Problem: which of 12 films that contain zinc has a band gap of 1.398 eV, within 0.100 eV? The band gap is calculated with PBE in Quantum ESPRESSO, one candidate at a time.

The table gives the mean nearest-neighbour distance of the candidates, taken from earlier calculations.

```
candidate,crystal structure,film,mean nearest-neighbour distance (Å)
ZnNi(110),P4/mmm,9.6 Å,2.4894
Hf4ZnSi(100),I422,13.2 Å,2.7251
ZnS(11-20),R3m,5.8 Å,2.2938
ZnGeO3(11-20),R3c,7.6 Å,1.8429
ZnCd2Hg2Te5(11-20),R3m,6.9 Å,2.7703
Ti2ZnPd(110),P4mm,9.0 Å,2.6365
MgZn2CdO4(010),Cm,6.8 Å,1.9591
MgZn4S5(11-20),R3m,7.8 Å,2.3064
Zn5TeSe2S2(11-20),R3m,4.0 Å,2.3418
ZnCd(11-20),WC type,7.3 Å,2.7590
ZnSnO3(0001),R-3,9.5 Å,1.9966
ZnCdSe2(11-20),P3m1,4.2 Å,2.4549
```

In earlier results for films that contain zinc, the mean nearest-neighbour distance and the band gap mostly move in opposite directions: a larger mean nearest-neighbour distance, a smaller band gap. This trend guides the search among the candidates. We start with ZnGeO3(11-20). The result is 1.543 eV. The last result is too high, so the next candidate has a larger mean nearest-neighbour distance: MgZn2CdO4(010), with 1.9591 Å. It gives 1.439 eV. The result is within the tolerance, so this is the crystal that was looked for.